## Finding the thickness of a film with (110) faces that gives LiInO (P4/mmm) the wanted density of states near the Fermi level

We want to find the thickness of a film with (110) faces that brings the density of states near the Fermi level of LiInO (P4/mmm) to 0.154 states/eV per atom, within 0.004 states/eV per atom. The density of states near the Fermi level is calculated with WC, using FLEUR MaX-R8.1. The calculations were performed on crystal structures previously relaxed with LDA. Only the settings 4.1, 6.2, 8.3 and 10.4 Å can be used for the calculations.

The search begins at 10.4 Å. The result is 0.146 states/eV per atom.

The starting setting sat at the edge of what is available, and the value it produced is too low. That leaves only settings on one side. Running 6.2 Å next gives 0.169 states/eV per atom.

The results at 6.2 Å and 10.4 Å bracket the target. A run at 8.3 Å, between them, gives 0.157 states/eV per atom.

That is within the accepted range of the target, so the search finishes here.